GeSnN2 (I-42d): finding the pressure that gives the wanted density

Question: at which pressure does the density of GeSnN2 (I-42d) reach 6.7 g/cm³, within 0.1 g/cm³? Calculations with PET-OMat-S in UPET are used to find out. We can set up runs at 0, 3, 6 and 9 GPa and at no other setting.

The first setting tried is 6 GPa, which gives 6.5 g/cm³. Pressure raises the density. With the value too low, that points to 9 GPa as the next setting. Result: 6.7 g/cm³. Target reached, and the search ends after two runs.